The aim is to determine at which biaxial strain in the (110) plane the strain normal to the plane of InSb (zinc blende) reaches 0.59 %, within 0.10 %. This is addressed with calculations at the TPSS level in VASP 6.6.1. Calculations are available only at -1.6, -0.8, +0.8 and +1.6 %.

The first run, at +0.8 %, gives -0.56 %.

A crystal that is stretched in a plane usually gets thinner across it, as is known. As the value so far is too low, the search continues with -1.6 %, which produces 1.18 %.

On a linear estimate from the last two points, the target would be met at about -0.79 %. A run at -0.8 %, the nearest setting available, gives 0.58 %.

This satisfies the tolerance. The search therefore ends, having required three runs in total.